Question: which of 10 crystals of space group P2_1 that contain sulfur reaches a band gap of 1.2 eV, within 0.1 eV? I answer it one calculation at a time, with PBE in VASP 6.6.1. I start from the formation energies calculated earlier for each candidate.

```
candidate  formation energy (eV/atom)
Ba2SnPbS4                      -1.326
Ni2SbPS2                       -0.300
SiGeS4                         -0.379
CoAuAs2S2                      -0.174
Pd2TeS3                        -0.129
ZrTiS4                         -1.300
Zr2TeSO2                       -2.217
Ni2TeCS2                        0.202
Ni2AsPS2                       -0.342
Ru2Sb2TeS                      -0.319
```

Earlier results for crystals of space group P2_1 that contain sulfur show that those with a higher formation energy mostly have a smaller band gap. I use this to choose candidates. Ni2TeCS2 comes first. It gives 0.0 eV. Too low a result was obtained, and the next candidate, ZrTiS4, was picked for its lower formation energy of -1.300 eV/atom. Its result is 0.4 eV. That is below the target. Next is Zr2TeSO2, with a lower formation energy of -2.217 eV/atom. Result: 1.6 eV. That is above the target. Next is Ba2SnPbS4, with a higher formation energy of -1.326 eV/atom. Result: 1.3 eV. That matches 1.2 eV, so the search ends here.